## Choosing the strain along [001] under uniaxial stress at which LaB6 (Pm-3m) attains a required mean nearest-neighbour distance

This section looks for the strain along [001] under uniaxial stress at which the mean nearest-neighbour distance of LaB6 (Pm-3m) comes to 1.8532 Å (to within 0.0009 Å). The calculations use PET-OMat-S in UPET. The choice of settings is limited to -1.5, -0.75, 0, +0.75 and +1.5 %, and no further values can be calculated.

At 0 %, the starting point, the result is 1.8585 Å.

The current value is too high. It is known that stretching a crystal usually moves its atoms apart, so the appropriate next step is -0.75 %, for which the value is 1.8534 Å. The value lies inside the tolerance, so the search finishes with two runs.